**Finding the pressure that gives ZnO (P4_2/mnm) a set minimum direct gap**

Task: find the pressure at which the minimum direct gap of ZnO (P4_2/mnm) reaches 1.234 eV within 0.004 eV, using r2SCAN calculations in VASP 6.6.1. The crystal structures were relaxed beforehand with PBEsol. The search is restricted to the settings 0, 1.5, 3, 4.5 and 6 GPa.

The first run, at 4.5 GPa, gives 1.256 eV. Too high, and one run shows no direction, so a second run follows at 6 GPa: 1.283 eV. A linear estimate puts the target at about 3.3 GPa, so 3 GPa is next and gives 1.234 eV. This matches 1.234 eV within the tolerance. The search ends after three runs.

Here are the runs in the order they were carried out.

\begin{tabular}{lr}
\hline
pressure (GPa) & minimum direct gap (eV) \\
\hline
4.5 & 1.256 \\
6 & 1.283 \\
3 & 1.234 \\
\hline
\end{tabular}